For GeSnO3 (Amm2), we seek the pressure giving a band gap of 1.119 eV, with a tolerance of 0.030 eV, from PBE calculations carried out in GPAW. Calculations are available only at 0, 2.5, 5 and 7.5 GPa.

At 2.5 GPa, the first calculation yields 1.308 eV. The result lies above the target. To establish the direction, a second run at 5 GPa is needed, and it gives 1.507 eV. A straight line through the last two runs reaches the target at about 0.1 GPa. The nearest available setting, 0 GPa, gives 1.103 eV. This result lies within the tolerance, which ends the search after three runs.